The aim was a volume per atom of 17.21 Å³ for ScTaS2 (P-3m1), within 0.05 Å³, by adjusting the biaxial strain in the (11-20) plane. All runs were PBE calculations in GPAW. The set-up only allows runs at 0, +1.5, +3 and +4.5 %, so I can't check any intermediate values.

Starting at 0 %, I obtained 16.30 Å³. Because stretching a crystal usually gives it more volume, a value that is too low tells you which side of the range to search. I therefore went to +1.5 % and got 16.56 Å³. Fitting a straight line to the last two runs points to about +5.3 %. The run at +4.5 %, as close to that as the settings allow, gave 17.24 Å³. That falls within the tolerance, so no further runs were needed.

I've listed every run below in the order it was carried out.

```json
[
  {"strain (%)": 0, "volume per atom (Å³)": 16.30},
  {"strain (%)": 1.5, "volume per atom (Å³)": 16.56},
  {"strain (%)": 4.5, "volume per atom (Å³)": 17.24}
]
```